## InBN2 (P-4m2): finding the biaxial strain in the (110) plane that gives a chosen in-plane stress

The task is to find the biaxial strain in the (110) plane that gives InBN2 (P-4m2) an in-plane stress of -3.96 GPa, to within 0.40 GPa. The in-plane stress is calculated with PBEsol in Quantum ESPRESSO. Calculations can be run only at the settings -1, -0.5, +0.5 and +1 %.

At +0.5 %, the calculation yields 1.78 GPa.

At this stage the value is too high. Because more stretching needs more tensile stress, the search moves to -0.5 %. The result is -1.85 GPa.

A linear estimate from the last two runs puts the target near -1.08 %. We run at -1 %, the closest available setting, and obtain -3.75 GPa.

The tolerance is satisfied. The search therefore ends.